The question addressed here was at which biaxial strain in the (10-10) plane the volume per atom of ScTlS2 (P6_3/mmc) would equal 23.88 Å³ to within 0.06 Å³. It was answered with TPSS calculations in VASP 6.6.1. The grid of settings comprised -1.2, 0, +1.2 and +2.4 % only.

The initial setting was 0 %, giving 23.14 Å³. The value obtained so far was too low. Since stretching a crystal usually gives it more volume, the next run used +2.4 %, which gave 23.91 Å³.

This lay close enough to the target of 23.88 Å³, and the search stopped after two runs. The setting at which exactly 23.88 Å³ would be reached, interpolated between the runs, was about +2.31 %.